### Setting the density of ThAl (Cmcm) by means of strain along [100] under uniaxial stress

The target is a density of 8.247 g/cm³ for ThAl (Cmcm), with a tolerance of 0.005 g/cm³. The setting varied is the strain along [100] under uniaxial stress. Each run uses PBEsol in the unnamed code. Calculations are available only at 0, +1.2, +2.4 and +3.6 %.

The first run is at +1.2 %. It gives 8.284 g/cm³.

A result that is too high calls for a change of setting. The change is chosen because stretching a crystal usually lowers its density. +3.6 % is taken next. It yields 8.214 g/cm³.

A linear estimate from the last two runs puts the target near +2.5 %. The closest setting that can be used is +2.4 %. The run there gives 8.249 g/cm³.

The result matches the target of 8.247 g/cm³ within the tolerance. No further run is needed.